## Screening crystals that contain oxygen for a target entropy at 298 K

Among 12 crystals that contain oxygen, the one with an entropy at 298 K of 15.57 J/(K·mol of atoms), within 0.30 J/(K·mol of atoms), was sought by calculating one candidate after another with PBEsol in VASP 6.6.1. The table below lists the volume per atom of each candidate, as known from earlier calculations.

```
candidate,volume per atom (Å³)
GeO2 (I4_1/amd),10.5
ScInSi2O7 (C2),11.8
In2O3 (R-3c),12.8
Al2O3 (Cmc2_1),13.3
ScPO4 (I4_1/amd),10.5
Y2AsPO8 (I-4m2),12.5
TiO2 (I4_1/amd),11.3
SiGeO4 (I4_1md),8.6
MgO (P4_2/mnm),12.4
CaSb2O6 (P-31m),13.4
CdO (rock salt),13.0
LuYV2O8 (I-4m2),12.9
```

Since earlier results for crystals that contain oxygen mostly pair a larger volume per atom with a higher entropy at 298 K, candidates were chosen with this in mind. The first candidate is Y2AsPO8, whose entropy at 298 K comes out as 17.50 J/(K·mol of atoms). Since the result lies above the target, the next candidate has a smaller volume per atom. It is ScInSi2O7, at 11.8 Å³, and it gives 16.13 J/(K·mol of atoms). From a straight line through the last two results, the target should lie at a volume per atom of about 11.5 Å³. Among the remaining crystals, TiO2, at 11.3 Å³, is closest and gives 17.30 J/(K·mol of atoms). The value for TiO2 runs counter to the rule of thumb and moves away from the target, so the volume per atom alone does not settle the matter, and the search continues. Being too high, the result leads to GeO2, a candidate with a smaller volume per atom of 10.5 Å³. Its calculation gives 15.74 J/(K·mol of atoms). This crystal meets the target within the tolerance and ends the search.